Setting the volume per atom of ZrFe2 (cubic Laves) through the choice of biaxial strain in the (001) plane

At which biaxial strain in the (001) plane does the volume per atom of ZrFe2 (cubic Laves) come to 13.53 Å³, within 0.01 Å³? This is determined with EAM in LAMMPS 22 Jul 2025. Calculations are available only at -1.5, -1, -0.5 and 0 %.

A first run at 0 % gives 13.67 Å³. As stretching a crystal usually gives it more volume and the result so far is too high, the search moves to -1 %, giving 13.52 Å³. The result matches the target of 13.53 Å³ within tolerance, and no further runs are needed.